The aim is to find the biaxial strain in the (100) plane at which Bi2SeO2 (I4/mmm) has a minimum direct gap of 1.30 eV, within 0.02 eV. Each run is a PBEsol calculation in VASP 6.6.1. The available settings are 0, +1, +2 and +3 %, and runs at any other setting are not possible.

At 0 %, the result is 1.44 eV.

The value from the first run, taken at a range limit, exceeds the target. The search continues on the one open side with +1 %, which gives 1.31 eV. This is within the tolerance, and the search ends after two runs.